**Searching crystals of space group P4/mmm that contain oxygen for a target minimum direct gap**

The runs below search 13 crystals of space group P4/mmm that contain oxygen for one with a minimum direct gap of 1.0 eV, within 0.1 eV. Candidates are taken in turn, and each is calculated with AM05 in SIESTA. The geometries come from an earlier relaxation with PBE and were kept as they were for the present calculations.

The table below gives the mean atomic mass of each candidate, which was already known before the search began.

| candidate | mean atomic mass (u) |
|---|---|
| Mg2ZrTiO6 | 28.37 |
| ZrHfPb2O6 | 78.01 |
| Ba2TiSnO6 | 53.72 |
| KLaTi2O6 | 36.97 |
| Ba2ZrTiO6 | 50.97 |
| SrTi2PbO6 | 48.65 |
| Sr2ZrTiO6 | 41.03 |
| BaSrTi2O6 | 41.67 |
| KYTi2O6 | 31.97 |
| BaSrHf2O6 | 67.79 |
| ZrSnPb2O6 | 72.03 |
| ZrTiPb2O6 | 64.95 |
| Ca2ZrTiO6 | 31.52 |

Earlier results for crystals of space group P4/mmm that contain oxygen show that those with a higher mean atomic mass mostly have a larger minimum direct gap, and this guided the choice of candidates.

1. A first calculation, for KLaTi2O6, returns 2.0 eV.
2. Being above the target, this calls for a lower mean atomic mass. The next candidate is therefore Ca2ZrTiO6, whose mean atomic mass of 31.52 u leads to 1.9 eV.
3. To bring the value down, the search turns to Mg2ZrTiO6, which has a lower mean atomic mass of 28.37 u. Its result is 1.0 eV.

That result matches the target of 1.0 eV, so this crystal is the one that was sought.